I looked for one of 14 crystals that contain nickel with a maximum zone-centre phonon frequency without LO shift of 153.4 cm⁻¹ within 9.0 cm⁻¹, calculating the candidates one by one with PET-OMat-S in UPET 0.3.1. For each candidate, the mean nearest-neighbour distance is known from earlier work, and I've listed it below.

```
candidate    structure  mean nearest-neighbour distance (Å)
HfNiRuSi2        I-4m2                                 2.45
NiPt7Si8            Pm                                 2.40
In2NiF4         I4/mmm                                 2.27
CoNiPt2           Cmmm                                 2.65
InNiAu2Sn         P3m1                                 2.74
NiPd3Si2Ge2         Pm                                 2.42
Mn2Ni           I4/mmm                                 2.48
Al2Ni        CdI2 type                                 2.48
FeCo2Ni         P4/mmm                                 2.49
Mn2Fe2Ni3Pd       P4mm                                 2.53
Al3NiRh2         P-3m1                                 2.55
MnZn2NiTe4        Pmm2                                 2.60
MnNi7             Cmmm                                 2.48
FeCoNi2           Pmmm                                 2.46
```

Earlier results for crystals that contain nickel show that those with a larger mean nearest-neighbour distance mostly have a lower maximum zone-centre phonon frequency without LO shift, and I used that to guide the choice.

The search began with Mn2Fe2Ni3Pd, giving 260.5 cm⁻¹. Since the result is above the target, I picked CoNiPt2, whose mean nearest-neighbour distance is larger, at 2.65 Å. It came out at 243.6 cm⁻¹. Too high, so I moved to a crystal with a larger mean nearest-neighbour distance, namely InNiAu2Sn (2.74 Å), which gave 151.7 cm⁻¹. So this is the crystal in question, and the search ended after three runs.